Reaching a target lattice parameter c in Ni3Cu3Sn2 (R3m) by varying the pressure

The aim is to find the pressure at which the lattice parameter c of Ni3Cu3Sn2 (R3m) reaches 19.9197 Å, within 0.0300 Å. Calculations with PBEsol in the unnamed code are used to answer this. Only the settings 0, 5, 10 and 20 GPa were available for the runs.

We start at 0 GPa, where the calculation yields 20.6044 Å.

At this point the result is too high. It is known that pressure usually shortens the lattice parameters. This points the search toward 5 GPa, where the value is 20.4029 Å.

According to a straight line through the previous two runs, the target lies at about 17.0 GPa. At 20 GPa, the setting closest to this, the calculation gives 19.9326 Å.

The value is close enough to the target, and the search ends after three runs.